Finding a crystal with a given elastic constant C33 among crystals that contain tin

I search 8 crystals that contain tin for an elastic constant C33 of 55.12 GPa, within 5.00 GPa, calculating each candidate in turn with PET-OMat-S in UPET.

The mean nearest-neighbour distance of each candidate is known from earlier calculations and is listed below.

```
candidate    structure  mean nearest-neighbour distance (Å)
CuSnTeSe           R3m                                 2.78
CdSnS2            R-3m                                 2.81
CuAg2Sn           P3m1                                 2.77
Fe12SnPbBi2      P-6m2                                 2.55
La6AlSn         P4/mmm                                 3.53
Ti2Fe4SnC         R-3m                                 2.16
Cs2SnPbI6         P4/m                                 3.35
Si4Ge5Sn           I-4                                 2.45
```

For crystals that contain tin, earlier results link a larger mean nearest-neighbour distance to a lower value of elastic constant C33 in most cases. I pick candidates with this in mind. My first run is for Ti2Fe4SnC, and the result is 314.62 GPa. That is too high, so I take a crystal with a larger mean nearest-neighbour distance next: La6AlSn, whose mean nearest-neighbour distance is 3.53 Å. It gives 56.48 GPa. This is the crystal I was looking for, so the search ends here.